In this section, the strain along [100] under uniaxial stress was sought at which the minimum direct gap of LaYAl2O6 (I-42m) reached 5.221 eV to within 0.007 eV. The runs were made with HSE06 in the unnamed code. The atomic positions and cells had been relaxed with PBEsol before the present calculations were made. Calculations could be performed at -1.6, -0.8, 0, +0.8 and +1.6 %, and at these settings alone.

At 0 %, the first calculation yielded 5.199 eV. As the result lay below the target and the direction was not yet known, a second run was made at +0.8 %. This gave 5.217 eV. This lay within the tolerance of the target, and the search ended there after two runs.